Finding the strain along [0001] under uniaxial stress at which Si3Ge9Sn4 (P3m1) reaches a target density

At what strain along [0001] under uniaxial stress is the density of Si3Ge9Sn4 (P3m1) 5.07 g/cm³, to within 0.01 g/cm³? We find out with PET-OMAD-S calculations in UPET. Runs are possible only at -1.5, 0, +1.5 and +3 %.

A run at 0 % opens the search with 5.04 g/cm³. The current result is too low. It is known that stretching a crystal usually lowers its density. This points to -1.5 %, which gives 5.08 g/cm³. With this result inside the tolerance, the search ends. It takes two runs in all. The runs, interpolated, place exactly 5.07 g/cm³ at roughly -1.13 %.